## Selecting from crystals of space group Cm that contain carbon by density

We look for a crystal with a density of 13.89 g/cm³ within 0.30 g/cm³ among 12 crystals of space group Cm that contain carbon. Each candidate gets its own PBEsol calculation in VASP 6.6.1.

The mean atomic mass is known beforehand for every candidate, as the table shows.

| candidate | mean atomic mass (u) |
|---|---|
| TiMoCN | 42.46 |
| Hf2TaNb2CN4 | 79.18 |
| HfTi5C3N3 | 41.32 |
| Ta2CrW3C6 | 86.46 |
| Nb3Si4Ge2C5 | 42.60 |
| Si4PbC5 | 37.96 |
| Si11C | 26.75 |
| Ta2NbW3C6 | 89.87 |
| Ta3AlSi2C5 | 62.37 |
| Hf2Nb3CN4 | 70.37 |
| Zr2HfMoC4 | 63.12 |
| Si3PbC4 | 42.44 |

To choose candidates, we use a trend from earlier results: among crystals of space group Cm that contain carbon, a higher mean atomic mass mostly comes with a higher density.

1. The search begins with Hf2Nb3CN4 and obtains 10.63 g/cm³.
2. The value lies below the target, so the next candidate has a higher mean atomic mass: Ta2CrW3C6 at 86.46 u, giving 13.91 g/cm³.

That matches the target 13.89 g/cm³ within the tolerance, and the search stops at this crystal after two runs.